Among 13 crystals with the rock-salt structure, the aim is to find a crystal with a lattice parameter a of 5.69 Å, within 0.06 Å. The calculations use AM05 in VASP and treat one candidate at a time. Each candidate's mean atomic mass is known beforehand and is shown in the following table.

```
candidate	mean atomic mass (u)
ZnTe	96.49
MoC	53.98
MnN	34.47
TiN	30.94
GaP	50.35
ZnS	48.72
YP	59.94
SnAs	96.82
VN	32.47
HfN	96.25
LaN	76.46
ZrN	52.62
ScAs	59.94
```

In earlier results for crystals with the rock-salt structure, a larger lattice parameter a is mostly found together with a higher mean atomic mass. This helps in picking the next candidate.

For the first candidate, TiN, the calculated lattice parameter a is 4.21 Å. With the value too low, a candidate with a higher mean atomic mass follows. HfN, whose mean atomic mass is 96.25 u, gives 4.48 Å. This is below the target, and SnAs is chosen next for its higher mean atomic mass of 96.82 u. It yields 5.71 Å. This matches the target of 5.69 Å, so the search stops with this crystal.